The target is a volume per atom of 11.803 Å³ for ZrHf6N7 (C2/m), within 0.020 Å³, and the variable to adjust is the biaxial strain in the (001) plane. Each run was a calculation with r2SCAN in VASP 6.6.1. Because the available runs cover just 0, +0.8, +1.6 and +2.4 %, the question can only be answered to the resolution of these settings.

Starting at 0 % gives a value of 11.567 Å³. It is known that stretching a crystal usually gives it more volume. As the result up to this point was too low, this pointed towards +1.6 %, which gave 11.813 Å³. With 11.813 Å³ at +1.6 %, the target is met, and two runs were needed altogether.